# The mean nearest-neighbour distance of SiGe (zinc blende) as a function of biaxial strain in the (001) plane

This section reports on a search for the biaxial strain in the (001) plane at which SiGe (zinc blende) attains a mean nearest-neighbour distance of 2.388 Å, with a tolerance of 0.001 Å. All runs use PBEsol in Quantum ESPRESSO. The runs are restricted to -1.5, -1, -0.5 and 0 %, and no other settings are available.

The initial run was made at -0.5 % and produced 2.393 Å. The value obtained so far is too high. Since stretching a crystal usually moves its atoms apart, the next run was made at -1 %, which gives 2.388 Å. The result is within the tolerance, so no further runs are required.